The energy above the undeformed crystal of SiO2 (rutile) as a function of uniaxial strain along z

Calculations with PBEsol, performed in the unnamed plane-wave code, are used to determine the uniaxial strain along z at which the energy above the undeformed crystal of SiO2 (rutile) equals 15 meV/atom to within 1 meV/atom. Calculations are available only at the following settings: +0.6, +1.2, +1.8, +2.4 and +3 %.

A first calculation is made at +1.8 % and returns 5 meV/atom. The result up to this point is too low. Given that the energy rises as the crystal is deformed further, the setting +3 % is examined next. It gives 15 meV/atom. The result lies within the tolerance, so the search is concluded.